At which strain along [0001] under uniaxial stress does the volume per atom of Zr2HfCN2 (P3m1) come to 12.08 Å³, within 0.01 Å³? Calculations with PET-OMAD-S, carried out in UPET 0.3.1, are used to answer this. Runs are possible at -2.4, -1.2, 0, +1.2 and +2.4 %, and at no intermediate or other setting.

A first run is made at +1.2 %. It gives 12.02 Å³.

With the value too low, the choice of the next setting follows from physics: stretching a crystal usually gives it more volume. The run at +2.4 % gives 12.08 Å³. The result agrees with the target of 12.08 Å³ within the tolerance, so the search is complete after two runs.